At which strain along [010] under uniaxial stress does the uniaxial stress of Zr2ZnNi2Ge (Amm2) reach -1.9 GPa, within 0.4 GPa? Calculations with PBE in VASP 6.6.1 answer this. Runs could be performed at -2, -1, +1 and +2 % and at no other settings.

The first run, at +1 %, gives 1.7 GPa. Here the value was too high, and more stretching needs more tensile stress. The next setting chosen on that basis was -2 %, giving -3.8 GPa. The last two runs, joined by a straight line, point to about -1.0 %. The closest available setting, -1 %, gives -1.8 GPa. The result falls within the tolerance, which concluded the search.

Below, each of the runs described in this section is listed in the order in which it was made.

| strain (%) | uniaxial stress (GPa) |
|---|---|
| 1 | 1.7 |
| -2 | -3.8 |
| -1 | -1.8 |